# Screening crystals with the wurtzite structure for a given static permittivity

The goal is a crystal with a static permittivity of 10.84. A deviation of up to 0.20 is accepted. There are 13 crystals with the wurtzite structure to choose from. We calculate them one by one with PBEsol in VASP. The following table lists the band gap of the candidates. All values come from earlier calculations.

\begin{tabular}{lr}
\hline
candidate & band gap (eV) \\
\hline
GeC & 2.27 \\
GaN & 1.90 \\
LiF & 7.59 \\
MgSe & 2.52 \\
MgTe & 2.39 \\
BeO & 7.47 \\
AlP & 1.82 \\
BN & 4.95 \\
LiBr & 4.83 \\
BP & 0.82 \\
ZnS & 2.15 \\
AgH & 0.76 \\
LiI & 4.32 \\
\hline
\end{tabular}

In earlier results for crystals with the wurtzite structure, the band gap and the static permittivity mostly move in opposite directions. A larger band gap thus points to a lower static permittivity. This guides the choice.

The search begins with LiBr, which gives a static permittivity of 4.77. Too low. The next candidate should have a smaller band gap. AgH, at 0.76 eV, gives 12.37. A straight line through the last two results puts the target at a band gap of about 1.58 eV. Of the crystals left, AlP comes nearest, with 1.82 eV. It gives 10.65. The crystal matches the target within the tolerance. The search ends.